## Which of the crystals of three elements has the wanted band gap

The task is to find, among 10 crystals of three elements, one whose band gap is 0.6 eV within 0.1 eV. The band gap comes from LDA calculations in GPAW, run for one candidate at a time. All geometries come from an earlier relaxation with r2SCAN. For each candidate the mean atomic mass is already available, as listed here.

| candidate | mean atomic mass (u) |
|---|---|
| Zn2CdTe3 (P3m1) | 104.3 |
| AlCuSe2 (Pmn2_1) | 62.1 |
| GaRu3Ge2 (P6/mmm) | 86.4 |
| SnSeS (C2) | 76.6 |
| ScGaPt2 (Heusler) | 126.2 |
| GaB2N3 (P3m1) | 22.2 |
| Zn2CdTe3 (Cmc2_1) | 104.3 |
| CuPN2 (I-42d) | 30.6 |
| K6ZnSe4 (P6_3mc) | 56.0 |
| InPS4 (I-4) | 45.7 |

Among crystals of three elements, a higher mean atomic mass has mostly gone with a smaller band gap in earlier results, so the next candidate is chosen accordingly.

1. I started with ScGaPt2 and got a band gap of 0.0 eV.
2. Since the value falls short, a candidate with a lower mean atomic mass comes next. That is Zn2CdTe3 (P3m1) (104.3 u), which gives 0.6 eV.

With this result inside the tolerance, the search is complete after two runs.